Calculations with PBE+D3 in CP2K, done for one candidate at a time, are used to find which of 14 crystals that contain caesium has a mean nearest-neighbour distance of 3.095 Å, within 0.040 Å. Known values of mean atomic mass for all candidates:

```
candidate,structure,mean atomic mass (u)
CsRbCl2,R-3m,72
CsRbCaZnBr6,F-43m,80
Cs2GeSnBrCl5,Pmmm,71
CsCdF3,cubic perovskite,60
CsCl,zinc blende,84
Cs2Pb2I3Br2Cl,Fmmm,126
Cs2AgSbBr6,Fm-3m,97
CsBi2,cubic Laves,184
Cs4SnPI3,P-6m2,118
Cs4As3Cl3,Cm,86
Cs2O,R-3m,94
Cs2GeSnBr4Cl2,Pmmm,85
Cs2GeSnBr3Cl3,Pmmm,80
CsO2,I4/mmm,55
```

Among crystals that contain caesium, a higher mean atomic mass has mostly gone with a larger mean nearest-neighbour distance in earlier results, and the search uses this as a guide. Starting with Cs2Pb2I3Br2Cl, the calculation gives 3.257 Å. This is too high, so a crystal with a lower mean atomic mass comes next: Cs2AgSbBr6, whose mean atomic mass is 97 u. It gives 3.063 Å. That is close enough to 3.095 Å, so the search stops after two runs.